### Screening crystals that contain niobium by mean nearest-neighbour distance

Among 10 crystals that contain niobium, the search looks for a mean nearest-neighbour distance of 2.67 Å, within 0.03 Å. Each candidate receives its own calculation with rSCAN in GPAW. The following table lists the mean atomic mass of each candidate, which is already known.

| candidate | mean atomic mass (u) |
|---|---|
| TiNbW2O8 (Pmmm) | 53 |
| NbN (WC type) | 53 |
| NbN (rock salt) | 53 |
| NbCu3Se4 (P-43m) | 75 |
| KNbO3 (R3m) | 36 |
| NbAg (CsCl type) | 100 |
| NbRh (P4/mmm) | 98 |
| NbC (rock salt) | 52 |
| NbAl (WC type) | 60 |
| NbAs (WC type) | 84 |

The search relies on a trend from earlier results for crystals that contain niobium: where the mean atomic mass is higher, the mean nearest-neighbour distance is mostly larger as well.

1. A calculation for NbN (rock salt), the first candidate, gives a mean nearest-neighbour distance of 2.20 Å.
2. Too low. A candidate with a higher mean atomic mass follows, namely NbCu3Se4 at 75 u, and yields 2.45 Å.
3. A linear estimate from the last two results places the target near a mean atomic mass of 94 u. The closest candidate left is NbRh, at 98 u, which yields 2.79 Å.
4. A straight line through the last two results puts the target at a mean atomic mass of about 90 u. Among the remaining candidates, NbAs comes nearest (84 u) and gives 2.62 Å.

After four runs, the search stops with no crystal found. The results and the guiding rule give the wanted crystal a mean atomic mass between 84 u and 98 u, yet none of the untried candidates lies there. NbAs comes closest, with 2.62 Å.